# Pressure required for a target volume per atom in LaHO (Fddd)

For LaHO (Fddd), the pressure giving a volume per atom of 16.2 Å³, within 0.1 Å³, was sought. The runs used PET-MAD-S 1.6 in UPET 0.3.1. Runs were available for 0, 3, 6, 9 and 12 GPa, and only for these.

At 9 GPa, the starting point, the result was 15.8 Å³. The value so far was too low. Because pressure lowers the volume per atom, the next run used 3 GPa, which gave 16.7 Å³. A straight line through the last two runs reached the target at about 6.3 GPa. The nearest available setting was 6 GPa, which gave 16.2 Å³. This lay close enough to 16.2 Å³, and the search was ended after three runs.